**Finding a target density among crystals of space group P6/mmm**

Which of 13 crystals of space group P6/mmm has a density of 8.72 g/cm³, within 0.40 g/cm³? I calculated the density with MACE-MPA-0 in MACE, one candidate at a time. For all candidates, the mean atomic mass was known beforehand. It is listed here.

```
candidate	mean atomic mass (u)
CaMg2	29.56
Si2Sn	58.29
GaCo	64.33
LaEuAl6Ru4	71.42
Cs2Zn3N2O	63.25
LuRu5	113.39
TlPb2	206.26
Cs2Zn3SeN2	71.12
LaYRu6B4	73.12
BaLi5	28.67
CeIr3B2	123.07
LaPd2	117.25
Cs2Cd3SeN2	88.75
```

Among crystals of space group P6/mmm, earlier results show that those with a higher mean atomic mass mostly have a higher density. I used this to guide the choice.

For the first candidate, TlPb2, the density is 10.66 g/cm³.

The result lies above the target, so the next candidate was LaPd2, with a lower mean atomic mass of 117.25 u. Its result is 8.56 g/cm³.

This is the crystal sought, with a value that matches 8.72 g/cm³ within the tolerance.